Among 8 point defects in crystals that contain niobium, we look for a maximum gap near the Fermi level of 1.6 eV, within 0.1 eV, by computing one candidate at a time with LDA in the unnamed plane-wave code.

The table below gives the distance to the site's neighbours of every candidate from earlier calculations.

\begin{tabular}{lrrr}
\hline
candidate & crystal structure & defect & mean distance to neighbours (Å) \\
\hline
Li2NbBiO6 & R-3 & 25\% Sn & 2.0505 \\
Cs2Nb2I3Br3 & Amm2 & Se-doped, cell of 30 atoms & 2.5871 \\
LiNbO3 & R3c & 12.5\% K & 2.4680 \\
TaNb2VO10 & Amm2 & 25\% Ti & 1.8740 \\
Ta3NbO10 & Pm & 10\% F & 2.0438 \\
LiNbO2 & P6\_3/mmc & P-doped, cell of 32 atoms & 2.2935 \\
Ti2NbVO8 & Cm & Pb-doped, cell of 36 atoms & 2.4043 \\
LaYNb2O8 & C2 & Mo-doped, cell of 24 atoms & 1.8592 \\
\hline
\end{tabular}

The choice of candidates follows a trend seen in earlier results for point defects in crystals that contain niobium. In these, a larger distance to the site's neighbours usually comes with a smaller maximum gap near the Fermi level. Our first calculation, for P-doped LiNbO2, gives 1.4 eV. The value falls short of the target. We therefore choose Li2NbBiO6 with 25% Sn, whose distance to the site's neighbours is smaller at 2.0505 Å, and obtain 1.7 eV. This crystal fulfils the criterion, which concludes the search.